We searched 11 crystals of space group I-42d that contain arsenic for one with a maximum zone-centre phonon frequency without LO shift of 232 cm⁻¹, within 7 cm⁻¹, calculating the maximum zone-centre phonon frequency without LO shift of each candidate in turn with r2SCAN in the unnamed code. The mean nearest-neighbour distance of each candidate was already known from earlier calculations and is listed below.

| candidate | mean nearest-neighbour distance (Å) |
|---|---|
| SiPbAs2 | 2.5233 |
| ZnSiAs2 | 2.3875 |
| GaAlAs2 | 2.4565 |
| GePbAs2 | 2.5762 |
| BeGeAs2 | 2.3012 |
| In2BiAs | 2.7276 |
| SiSnAs2 | 2.5033 |
| In2SbAs | 2.7022 |
| In2AsP | 2.5828 |
| CdGeAs2 | 2.4963 |
| MgGeAs2 | 2.4822 |

Earlier results for crystals of space group I-42d that contain arsenic showed that those with a larger mean nearest-neighbour distance mostly had a lower maximum zone-centre phonon frequency without LO shift, and this guided the choice of candidates.

First, SiPbAs2 was calculated, giving a maximum zone-centre phonon frequency without LO shift of 398 cm⁻¹. With the result too high, we chose In2SbAs, whose mean nearest-neighbour distance of 2.7022 Å was larger. Its calculation gave 212 cm⁻¹. Because the last result was too low, In2AsP, with a smaller mean nearest-neighbour distance of 2.5828 Å, was calculated next and gave 319 cm⁻¹. After three runs, the search was stopped. The results and the search rule placed the mean nearest-neighbour distance of the wanted crystal between 2.5828 Å and 2.7022 Å, and no remaining candidate had a value there. Of the crystals computed, In2SbAs came closest, with 212 cm⁻¹ against the target of 232 cm⁻¹.